# A search among films with (001) faces that contain cobalt for a prescribed net spin moment per atom

Which of 9 films with (001) faces that contain cobalt has a net spin moment per atom of 1.674 μB, to within 0.040 μB? To answer this, candidates are calculated one after another with WC in FLEUR. The calculations were performed on structures that had been relaxed with PBEsol beforehand.

The table below lists the density of states near the Fermi level of the candidates, taken from earlier calculations.

```
candidate       crystal structure                     film  DOS within 0.2 eV of the Fermi level (states/eV per atom)
Co4Rh3Ru2(001)                  –  12 Å, Ru at the surface                                                      1.478
Co4Pt2Rh3(001)                  –  12 Å, Pt at the surface                                                      1.474
FeCo2(001)                      –   8 Å, Fe at the surface                                                      1.048
FeCo4Ru(001)                    –   8 Å, Ru at the surface                                                      1.157
Fe2Co4Rh3(001)                  –  12 Å, Fe at the surface                                                      1.585
Fe4Co(001)                 I4/mmm                    7.0 Å                                                      1.188
Co3Ni2(001)                  C2/m                   11.6 Å                                                      1.182
Co2Rh(001)                      –  12 Å, Co at the surface                                                      1.476
CoAg(001)                       –   8 Å, Co at the surface                                                      1.679
```

For films with (001) faces that contain cobalt, earlier results indicate that the net spin moment per atom is mostly smaller where the density of states near the Fermi level is higher. This trend is used to choose the next candidate.

The first calculation, for Co3Ni2(001), gives 1.273 μB.

As the result falls short of the target, the next candidate should have a lower density of states near the Fermi level. FeCo2(001), at 1.048 states/eV per atom, is chosen and yields 1.931 μB.

The last two results, joined by a straight line, point to a density of states near the Fermi level of about 1.100 states/eV per atom. Calculation for the nearest remaining candidate, FeCo4Ru(001) with 1.157 states/eV per atom, returns 1.451 μB.

The screening stops here without a result. Taken together, the computed values and the selection rule indicate a density of states near the Fermi level between 1.048 states/eV per atom and 1.157 states/eV per atom for the wanted crystal, and none of the candidates still untried lies in that range. The value closest to the target of 1.674 μB was 1.451 μB, obtained for FeCo4Ru(001).